### Search over share of Be replaced by Zn for a target linear thermal expansion coefficient at 300 K in BeCu (CsCl type)

We looked for the share of Be replaced by Zn at which BeCu (CsCl type) has a linear thermal expansion coefficient at 300 K of 15.05 ×10⁻⁶/K, to within 0.30 ×10⁻⁶/K, using PBEsol in VASP. Only the settings 0, 33.3, 66.7 and 100 % were available for the runs.

A first run was made at 100 % and gave 19.00 ×10⁻⁶/K. After the first run at the end of the range gave too high a value, the only settings left were on one side of it. We ran 33.3 % next. The result was 15.05 ×10⁻⁶/K. It lay within the tolerance, and the search stopped there.